We want to find the biaxial strain in its plane at which the band gap of Sn4TeSe3 (single layer) reaches 1.82 eV, within 0.03 eV. We answer this with calculations using GLLB-SC in GPAW 26.7.0. Before these calculations, the structures had been relaxed with a different method, HSE06. The runs are limited to 0, +0.75, +1.5 and +2.25 %.

We start at 0 %. The result is 1.76 eV. The search started at one end of the range, and the result was too low. That leaves only the settings on one side. I chose +0.75 % for the next run. The result was 1.92 eV. The settings 0 % and +0.75 % are neighbours. The target of 1.82 eV lies between their results. Neither result is within the tolerance. The closest one is 0 %, with 1.76 eV. A straight line between the two results reaches the target at about +0.28 %.